Searching point defects in crystals that contain sulfur for a target maximum gap near the Fermi level

Here 8 point defects in crystals that contain sulfur are checked one at a time for a maximum gap near the Fermi level of 0.5 eV, to within 0.1 eV, using PW91 in SIESTA. Here is the distance to the site's neighbours of each candidate, from earlier calculations.

| candidate | crystal structure | defect | mean distance to neighbours (Å) |
|---|---|---|---|
| Zn2HgS3 | P6_3mc | In-doped, cell of 36 atoms | 2.59 |
| MgZn2Cd3S6 | P3m1 | In-doped, cell of 36 atoms | 2.61 |
| Cd2SeS | P3m1 | 16.7% Ag | 2.64 |
| CdPb3S4 | Pmmm | 8.33% Sb | 2.86 |
| CdZnS2 | P3m1 | Al-doped, cell of 36 atoms | 2.38 |
| Zn2SeS | Pmn2_1 | 12.5% As | 2.43 |
| ZnS | Imm2 | 12.5% P, +0.75% biaxial strain in the (110) plane | 2.32 |
| Zn8SeS7 | Pm | 6.25% Al | 2.34 |

We can use a trend seen before in point defects in crystals that contain sulfur: a larger distance to the site's neighbours mostly comes with a smaller maximum gap near the Fermi level. It points to the next candidate.

Candidate one is Zn2SeS with 12.5% As, which gives 1.3 eV. That is above the target. A crystal with a larger distance to the site's neighbours should help, so Cd2SeS with 16.7% Ag (2.64 Å) is next, giving 0.2 eV. The linear estimate is a distance to the site's neighbours of about 2.58 Å. In-doped Zn2HgS3, whose distance to the site's neighbours is 2.59 Å, comes nearest and gives 0.5 eV. This crystal meets the target, and we stop.